A search among crystals that contain aluminium for a crystal with a given formation energy

We look for a crystal among 8 crystals that contain aluminium whose formation energy is −0.426 eV/atom, to within 0.100 eV/atom. Each candidate is calculated separately with PBEsol, using VASP.

We begin from values obtained in earlier calculations. The mean nearest-neighbour distance of each candidate is shown below.

| candidate | structure | mean nearest-neighbour distance (Å) |
|---|---|---|
| LaScAlBiO6 | P4_2/m | 2.03 |
| LiAlCo2O4 | C2/m | 1.96 |
| ZnAlSbSe | R3m | 2.51 |
| Al3In3Sb4As2 | P3m1 | 2.62 |
| YAl4InN6 | P3m1 | 1.93 |
| Al2InBSb2AsP | Pmm2 | 2.34 |
| AlInO3 | P6_3/mmc | 1.94 |
| MgAl2O4 | R3m | 1.87 |

To guide the choice, we rely on a trend seen in earlier results for crystals that contain aluminium: where the mean nearest-neighbour distance is larger, the formation energy is mostly higher as well.

1. Run 1: MgAl2O4, which gives −3.044 eV/atom.
2. That is too low, so a crystal with a larger mean nearest-neighbour distance is next: ZnAlSbSe, with a mean nearest-neighbour distance of 2.51 Å. It gives −0.359 eV/atom.

The search is complete: this is the crystal we were after, found after two runs.